## Matching a wanted density within a set of crystals that contain platinum

Which of 13 crystals that contain platinum has a density of 10.4 g/cm³, within 0.2 g/cm³? The density is calculated for one candidate at a time, with PBEsol in Quantum ESPRESSO 7.5. For each candidate, the known mean atomic mass is shown in the table.

```
candidate             mean atomic mass (u)
NiPt2 (fluorite)                    149.62
PtSn (P6/mmm)                       156.90
ZnGaAgPt (F-43m)                    109.51
Pt6Si2Pb (P-62m)                    159.32
Mn2Pd5Pt (P4/mmm)                   104.63
CuPt (P4/mmm)                       129.31
AlAgPt3O8 (R3m)                      65.24
CdPt3 (Cu3Au type)                  174.41
Co3PdPt2 (P4/mmm)                   112.23
Fe2Ni2Pt5Si (P4/mmm)                123.26
HfPtSiP (P4/nmm)                    108.16
NiPtSiGe (Pm)                        88.62
Cu2Pt (CdI2 type)                   107.39
```

Among crystals that contain platinum, a higher mean atomic mass mostly goes with a higher density. This follows from earlier results and guides the search.

1. The first candidate is CuPt. Its density comes out at 16.3 g/cm³.
2. Since the value is too high, we move to a lower mean atomic mass. The candidate is AlAgPt3O8 (65.24 u), which gives 9.2 g/cm³.
3. The last two results, on a straight line, put the target near 76.07 u in mean atomic mass. The nearest remaining candidate, NiPtSiGe (88.62 u), gives 10.5 g/cm³.

This matches the target of 10.4 g/cm³. The search stops with this crystal.